We sought the pressure at which the volume per atom of WSiGe (I4mm) reached 13.8 Å³ to within 0.1 Å³, using PET-OMat-S calculations in UPET 0.3.1. The available runs covered 0, 3, 6 and 12 GPa and no other settings.

The first run, at 6 GPa, gave 14.1 Å³. Because pressure lowers the volume per atom, and the value so far was too high, we moved to 12 GPa. It gave 13.7 Å³.

It was within the tolerance, so the search stopped there. Between the runs, interpolation gave about 10.50 GPa for exactly 13.8 Å³.